Finding a crystal with a chosen band gap among crystals that contain zinc

Aim: a crystal among 9 crystals that contain zinc with a band gap of 4.56 eV, within 0.10 eV. Method: r2SCAN+rVV10 in VASP, one candidate at a time. I took the crystal structures from a previous relaxation with r2SCAN.

The mean atomic mass is already known for each candidate:

| candidate | mean atomic mass (u) |
|---|---|
| CdZnS2 (Ima2) | 60.48 |
| Zn3Te2S (P3m1) | 80.57 |
| MgZnO2 (Imma) | 30.42 |
| LiZnAuSn (F-43m) | 97.00 |
| ZnSe (rock salt) | 72.18 |
| ZnReN2 (P6_3/mmc) | 69.90 |
| YZn2InSi2N6 (P1) | 39.56 |
| ZnGeAs2 (I-42d) | 71.96 |
| NaZnF3 (Pnma) | 29.07 |

In earlier results for crystals that contain zinc, the ones with a higher mean atomic mass have mostly shown a smaller band gap. This guides which candidate I try next.

The first candidate is Zn3Te2S, which gives 0.82 eV.

Since the result falls short of the target, I choose NaZnF3, with a lower mean atomic mass of 29.07 u. It yields 4.55 eV.

This crystal is the one I was looking for, so the search ends here.